The aim here is to find the biaxial strain in the (001) plane for which Ag2Te (P2_1/c) has a volume per atom of 23.248 Å³, to within 0.020 Å³. Calculations were carried out with SevenNet at the SevenNet-l3i5 level. Runs are available at -1.5, -0.75, 0, +0.75 and +1.5 % and at no other settings.

We began at 0 %, which yields 23.486 Å³. Given that stretching a crystal usually gives it more volume, and that the value found so far is too high, the search continues at -1.5 %. The result there is 23.251 Å³. This lies within the tolerance, and the search ends here.